An ionisation energy of 6.3 eV, within 0.1 eV, is the target. The 10 candidates are films that contain oxygen, and each is calculated individually with PBEsol+D3(BJ) in Quantum ESPRESSO 7.5. The structures were not relaxed at the level used here. They were relaxed beforehand with PBEsol. Earlier calculations give the band gap of every candidate. These values are collected in the table below.

| candidate | crystal structure | film | band gap (eV) |
|---|---|---|---|
| Cs2O(001) | Pnnm | 10.5 Å | 0.4 |
| SiGeO4(001) | P2_1/c | 4.7 Å | 4.3 |
| ZnCdO2(11-20) | P3m1 | 10.1 Å | 0.7 |
| GeO2(001) | P4_12_12 | 5.4 Å | 2.0 |
| K2SCl2O5(010) | – | 11 Å, S at the surface | 3.5 |
| In2O3(0001) | R-3c | 12.1 Å | 1.3 |
| SnO2(001) | rutile | 8.0 Å | 0.6 |
| K2SeCl2O5(010) | – | 11 Å, Se at the surface | 2.4 |
| KClO3(010) | – | 11 Å, O at the surface | 5.1 |
| InHO2(100) | Pmn2_1 | 9.9 Å | 1.7 |

The choice of candidates rests on earlier results for films that contain oxygen. In these, the ionisation energy is mostly higher where the band gap is larger. The search starts with Cs2O(001), which gives 1.7 eV. Being below the target, this calls for a candidate with a larger band gap. SiGeO4(001), at 4.3 eV, gives 8.2 eV. A straight line through the last two results puts the target at a band gap of about 3.2 eV. Of the crystals left, K2SCl2O5(010) comes nearest (3.5 eV) and gives 6.3 eV. K2SCl2O5(010) meets the target of 6.3 eV with 6.3 eV. The search ends after three runs.